Screening crystals of space group Cm by longitudinal speed of sound

Suppose we need a longitudinal speed of sound of 4.20 km/s, within 0.10 km/s, and have 11 crystals of space group Cm to choose from. Using PET-OMAD-S in UPET 0.3.1, we calculate the longitudinal speed of sound of one candidate after another.

Each candidate's mean nearest-neighbour distance is known from earlier calculations and is shown below.

```
candidate    mean nearest-neighbour distance (Å)
Al3SbAsP                                  2.4404
AlGa7As5P3                                2.3912
Cd4TeS3                                   2.5615
CsRb3Pd2C4                                2.1660
MgZn3Se4                                  2.4539
Zr5HfC3N3                                 2.2865
In4Sb3P                                   2.6900
Si8Ge3C                                   2.2178
AlGa2InSb4                                2.6693
ZnCdHgTe3                                 2.6941
Cd4Ge4As3P5                               2.3861
```

In earlier results for crystals of space group Cm, the longitudinal speed of sound mostly falls as the mean nearest-neighbour distance rises, so a larger mean nearest-neighbour distance points to a lower longitudinal speed of sound. This guides our choice. Starting with ZnCdHgTe3, we get a longitudinal speed of sound of 3.11 km/s. This lies below the target. A crystal with a smaller mean nearest-neighbour distance comes next, namely Cd4TeS3 (2.5615 Å), and the result is 3.76 km/s. Draw a straight line through the last two results: it reaches the target at a mean nearest-neighbour distance of about 2.4717 Å. Among those left, MgZn3Se4 with 2.4539 Å is nearest. Its result is 4.24 km/s. That matches 4.20 km/s closely enough, and we have found our crystal.